# Reaching a set transverse strain in YScGaInN4 (P2/m) by changing the strain along [100] under uniaxial stress

Target: a transverse strain of 0.333 % for YScGaInN4 (P2/m), with a tolerance of 0.030 %. We vary the strain along [100] under uniaxial stress and calculate each case with PET-MAD-S 1.6 in UPET. Any run has to use one of -1.6, -0.8, +0.8 and +1.6 %. Settings in between are not available.

We start at +0.8 % and get −0.158 %. The current value is too low, and a crystal that is stretched in one direction usually shrinks across it. So the next run uses −0.8 %. The result is 0.165 %.

Fit a straight line to the last two results and the target lands at roughly −1.63 %. At −1.6 %, the nearest setting, we get 0.338 %. That lands within the tolerance around the target 0.333 %, and we stop.